The question is at which share of Al replaced by Ga the density of InAlN2 (P3m1) reaches 6.43 g/cm³, to within 0.06 g/cm³. We answer it by calculation with LDA in Quantum ESPRESSO 7.5. The calculations are limited to a fixed set of settings, namely 0, 33.3, 66.7 and 100 %, and no values in between are available.

The first calculation is done at 0 %. It gives 5.61 g/cm³. The first run used a setting at one end of the available range, and its value came out too low. Only settings on one side remain, so the next run uses 66.7 %. It gives 6.41 g/cm³. This is within the tolerance, and the search is complete after two runs.